## Which of the crystals of three elements reaches the wanted band gap

The aim is to find, among 9 crystals of three elements, a crystal whose band gap is 1.686 eV to within 0.200 eV. The band gap was computed with evGW0@r2SCAN in VASP, one candidate at a time. The geometries entering these calculations come from a prior relaxation with HSE06.

The mean atomic mass of every candidate is known in advance and is listed below.

| candidate | mean atomic mass (u) |
|---|---|
| HfSi5N8 (I-4) | 30.8 |
| TiSiO4 (P6_3mc) | 23.3 |
| CuInS2 (I-42d) | 60.6 |
| TiSi3O8 (P3m1) | 21.7 |
| AlInP2 (P3m1) | 50.9 |
| ZnSiAs2 (I-42d) | 60.8 |
| GaAlP2 (P3m1) | 39.7 |
| BaSnO3 (cubic perovskite) | 60.8 |
| Sc2InN3 (I4/mmm) | 41.1 |

Among crystals of three elements, a higher mean atomic mass mostly goes with a smaller band gap, according to earlier results. This guides which candidate to try next. For the first candidate, CuInS2, the calculation yields a band gap of 0.518 eV. This is below the target, so we turned to Sc2InN3, whose mean atomic mass of 41.1 u is lower. Its result is 1.520 eV. This crystal satisfies the target of 1.686 eV, which ends the search.